The aim is to find the biaxial strain in its plane at which the band gap of WMoO6 (single layer) reaches 1.457 eV, to within 0.020 eV. This is answered with r2SCAN calculations in VASP 6.6.1. It should be borne in mind that the workflow permits runs at -0.8, 0, +0.8 and +1.6 % alone.

The first run, at 0 %, gives 1.571 eV. That is too high, but which way to go is not yet known from one run. A trial at -0.8 % gives 1.456 eV. This falls within tolerance, so the search is complete after two runs. Interpolation between the results puts the setting for exactly 1.457 eV at approximately -0.793 %.